### Search among films with (001) faces that contain carbon for a given surface energy

Which of 11 films with (001) faces that contain carbon has a surface energy of 0.70 J/m² within 0.10 J/m²? Surface energy is calculated one candidate at a time with PBE in VASP 6.6.1.

From previous calculations, the candidates have the following mean nearest-neighbour distances:

```
candidate      crystal structure    film  mean nearest-neighbour distance (Å)
Zr2HfCN2(001)               Immm  19.6 Å                                2.253
HfTi2CN2(001)               Immm  13.9 Å                                2.134
Ag2CO3(001)               P2_1/m  15.0 Å                                1.589
Zr3CN2(001)               I4/mmm   7.0 Å                                2.263
LaC2(001)                 I4/mmm   6.6 Å                                1.697
TaNb2C3(001)                Immm   4.8 Å                                2.181
Ta2NbC3(001)                Immm   9.5 Å                                2.175
VC(001)                rock salt   6.3 Å                                2.014
PbCO3(001)                  Pnma  17.1 Å                                1.553
TaC(001)               rock salt   4.5 Å                                2.158
HfC(001)               rock salt  20.9 Å                                2.288
```

Earlier results for films with (001) faces that contain carbon show that a larger mean nearest-neighbour distance mostly goes with a higher surface energy. This guides the choice of candidates. For Ta2NbC3(001), the first candidate, surface energy is 3.27 J/m². Above the target, so a smaller mean nearest-neighbour distance is tried next. PbCO3(001), at 1.553 Å, gives 0.25 J/m². Linear estimate for mean nearest-neighbour distance: about 1.646 Å. Next LaC2(001), the nearest remaining at 1.697 Å: 0.77 J/m². This crystal is the one looked for, and the search ends here.